Tuning the volume per atom of ScPb2SbO6 (P4/mmm) by biaxial strain in the (100) plane

The target is a volume per atom of 13.394 Å³ for ScPb2SbO6 (P4/mmm), with a tolerance of 0.030 Å³. The setting varied is the biaxial strain in the (100) plane. Each run uses r2SCAN in the unnamed plane-wave code. Only the settings 0, +1.2, +2.4 and +3.6 % were available for the runs.

The first run, at +1.2 %, gives 13.580 Å³.

The value obtained so far is too high. Since stretching a crystal usually gives it more volume, the search moves to 0 %. This run gives 13.378 Å³.

The tolerance is met, and the search stops after two runs.